We look for the pressure that brings the minimum direct gap of Cu2O (Pn-3m) to 0.85 eV, with a tolerance of 0.02 eV, using LDA calculations in GPAW 26.7.0. Each crystal structure was first relaxed with PBEsol, and the calculations were then performed on the relaxed structures. The runs are restricted to 0, 5, 10, 15 and 20 GPa, and no other settings can be used.

A first run at 0 GPa yields 0.58 eV. At the extreme setting the value is too low. With no setting further out to try, the search has to continue on the opposite side, and 10 GPa is the next candidate. Its result is 0.76 eV. A linear estimate from the last two runs puts the target at about 15.0 GPa. The nearest setting we can use is 15 GPa, giving 0.84 eV. That is within the tolerance, so the search finishes after three runs.

All of the runs mentioned in this section are set out in the table below, in order of when they were carried out.

```
pressure (GPa)  minimum direct gap (eV)
0                                  0.58
10                                 0.76
15                                 0.84
```